Sought is the biaxial strain in the (001) plane at which NiPS3 (C2/m) has a volume per atom of 18.146 Å³, within 0.030 Å³. Calculations with r2SCAN+rVV10 in VASP 6.6.1 are used. Only -1, -0.5, 0, +0.5 and +1 % are supported as settings for new runs.

The calculation at 0 % yields 18.445 Å³. It is known that stretching a crystal usually gives it more volume. With the current value too high, -0.5 % was therefore chosen next, and 18.297 Å³ was obtained. Linear estimation from the last two runs gives about -1.01 %. The run is made at -1 %, the closest available, with the result 18.149 Å³. With this, 18.146 Å³ is matched within the tolerance after three runs, and the search is closed.